At what pressure does the band gap of HfO2 (fluorite) reach 4.420 eV, within 0.004 eV? Calculations with r2SCAN in VASP 6.6.1 answer this. Only 0, 3, 6 and 9 GPa are open to calculation.

At 0 GPa, the result is 4.359 eV.

The result is too low, and the first run sat at the edge of the range. So only one direction is left. Running 3 GPa gives 4.390 eV.

The linear estimate from the last two runs is about 5.9 GPa. We take 6 GPa, the nearest available, and obtain 4.420 eV.

Close enough to the target of 4.420 eV. The search ends after three runs.

The table lists all runs in the order they were made.

| pressure (GPa) | band gap (eV) |
|---|---|
| 0 | 4.359 |
| 3 | 4.390 |
| 6 | 4.420 |